For CdSn3O4 (single layer), the band gap should come to 3.595 eV, within 0.010 eV, and the task is to find the strain along the line at right angles to a shortest lattice vector under uniaxial stress that does this. Calculations are made with GLLB-SC in GPAW. Structural relaxation was done beforehand with PBEsol. The calculations can be set up at -2, -1, 0, +1 and +2 %, and at no other settings.

First run: at 0 %, the value is 3.514 eV.

Too low so far. Since a single run gives no direction, a second one follows at -1 %, with 3.442 eV.

The straight line through the two latest points crosses the target at roughly +1.1 %. At +1 %, the nearest setting, the value is 3.551 eV.

A linear estimate from the last two points puts the target near +1.8 %. I run at +2 %, the closest setting, and get 3.590 eV.

The target of 3.595 eV is now met within the tolerance, so the search ends after four runs.

For reference, here are all of these runs in the order they were carried out.

\begin{tabular}{lr}
\hline
strain (\%) & band gap (eV) \\
\hline
0 & 3.514 \\
-1 & 3.442 \\
1 & 3.551 \\
2 & 3.590 \\
\hline
\end{tabular}